The task: find, among 11 crystals that contain germanium, a crystal whose minimum direct gap equals 3.1 eV to within 0.2 eV. r2SCAN calculations in VASP handle one candidate at a time. We start from the mean nearest-neighbour distance of the candidates, which earlier calculations provide and the following table shows.

```
candidate           structure  mean nearest-neighbour distance (Å)
TiGe2O6                    C2                               1.7645
SiGeSnO6                   Cc                               1.7165
PbGeO3       cubic perovskite                               2.0758
Hf3GeO8                  P2/m                               1.9942
ZrHf2GeO8               P-42m                               1.9521
Hf2NiPtGe2              P-4m2                               2.5553
Ge2Se3S                    C2                               2.3138
CsGeI2F                P4/mmm                               2.8735
Hg2Ge2N3Cl3                R3                               2.1384
SiGeO4                     Pc                               1.6585
Si3GeO8                  P312                               1.6232
```

For crystals that contain germanium, earlier results link a larger mean nearest-neighbour distance mostly to a smaller minimum direct gap. We pick candidates with this in mind. The first candidate is PbGeO3, and its minimum direct gap comes out as 1.9 eV. That is too low, so we take a crystal with a smaller mean nearest-neighbour distance: TiGe2O6, with 1.7645 Å. It gives 4.8 eV. A straight line through the last two results places the target at a mean nearest-neighbour distance of about 1.9470 Å. Among the remaining candidates, ZrHf2GeO8 comes nearest, with 1.9521 Å, and gives 4.5 eV. Too high, so we turn to a larger mean nearest-neighbour distance and pick Hf3GeO8 (1.9942 Å). The result is 3.2 eV. This meets the target 3.1 eV, so this crystal is the one we look for. The search ends after four runs.